Exercise: which of 11 crystals of space group Pmn2_1 has a minimum direct gap of 5.9 eV, within 0.1 eV? The minimum direct gap is calculated one candidate at a time with PBE+D3(BJ) in GPAW.

From earlier calculations, the candidates have the following volume per atom:

| candidate | volume per atom (Å³) |
|---|---|
| CdHgS2 | 25.5 |
| AlGaO3 | 13.9 |
| AlGaSe3 | 25.8 |
| VReTeS3 | 18.2 |
| In2NCl | 24.0 |
| Al2AsP | 21.5 |
| WMoSe3S | 19.2 |
| AlGaS3 | 22.2 |
| Al2SbAs | 25.7 |
| PbO | 19.0 |
| AlHO2 | 7.2 |

The choice is guided by a trend seen in earlier results for crystals of space group Pmn2_1: a larger volume per atom mostly comes with a smaller minimum direct gap.

Start with AlGaS3. The result is 1.4 eV. The result falls short of the target. We therefore choose AlHO2, whose volume per atom is smaller (7.2 Å³), and obtain 5.9 eV. This crystal is the one sought, and the search ends.